The aim was to find the strain along [0001] under uniaxial stress at which the mean nearest-neighbour distance of MgAl2GeC (P3m1) reached 2.2996 Å, within 0.0008 Å. This was answered with PBE calculations in Quantum ESPRESSO. No runs were possible between or beyond the listed settings, which were -2.4, -1.2, 0, +1.2 and +2.4 %.

The first run, at 0 %, gave 2.2953 Å. The result up to this point was too low, and stretching a crystal usually moves its atoms apart. The search therefore went on with +1.2 %, which gave 2.2993 Å. The result fell within the tolerance, and no further runs were needed.